The question is which of 16 crystals that contain titanium reaches a formation energy of -1.46 eV/atom, within 0.10 eV/atom. Candidates are calculated one after another using PBE in Quantum ESPRESSO 7.5. The candidates, with mean nearest-neighbour distance as known from earlier calculations:

```
candidate	structure	mean nearest-neighbour distance (Å)
Ti8SeC2S	C222	2.165
TiPt3Si4	Pm	2.464
CaTi4O8	R-3m	2.035
Hf3Ti	Imm2	3.055
Ti8VAlC3N3	P3m1	2.201
Zr2TiSnS8	C2/m	2.513
HfTiNbN3	P3m1	2.185
HfTiV2O8	Pm	1.828
ZrTi2Pb3O9	Cmm2	2.018
BaSrZrTiO6	F-43m	2.177
ZrTiSi4	Amm2	2.544
TiCrN2	P4/mmm	2.089
HfTi3NbN5	R3m	2.157
Ti4VCN4	R3m	2.110
Ti2CoCu3W2	I4mm	2.544
TiZn2SnO6	C2/m	1.956
```

The choice follows earlier results for crystals that contain titanium: those with a larger mean nearest-neighbour distance mostly have a higher formation energy as well.

First candidate: Hf3Ti, with a formation energy of 0.03 eV/atom.

Since the value is too high, ZrTiSi4 is tried next for its smaller mean nearest-neighbour distance of 2.544 Å. It gives -0.61 eV/atom.

Following a straight line through the last two results, a mean nearest-neighbour distance of about 1.865 Å should fit. HfTiV2O8, with 1.828 Å, is the nearest remaining and gives -2.77 eV/atom.

A linear estimate from the last two results points to a mean nearest-neighbour distance near 2.262 Å. The closest remaining candidate is Ti8VAlC3N3, at 2.201 Å, which gives -1.07 eV/atom.

A straight line through the last two results puts the target at a mean nearest-neighbour distance of about 2.115 Å. Of those left, Ti4VCN4 comes nearest (2.110 Å) and gives -1.44 eV/atom.

That matches the target of -1.46 eV/atom within the tolerance. Search done after five runs.